At which biaxial strain in the (111) plane does the strain normal to the plane of Au (fcc) come to 2.01 %, within 0.20 %? This question is answered here with r2SCAN calculations in VASP 6.6.1. Only the settings -1.5, -0.75, +0.75 and +1.5 % were available for the runs.

Starting at +0.75 %, the calculation returns -1.30 %.
Physics gives a clear hint here: a crystal that is stretched in a plane usually gets thinner across it. With the value too low, the next setting to try was -0.75 %, and it produced 1.33 %.
The last step went in the right direction but not far enough, so the next run was made further on at -1.5 %, which gives 2.40 %.
Neither -1.5 % nor -0.75 % meets the tolerance, although the target of 2.01 % lies between their results and the two settings are neighbours. The closest result is 2.40 %, from -1.5 %. Drawing a straight line between both results gives about -1.23 % for the target.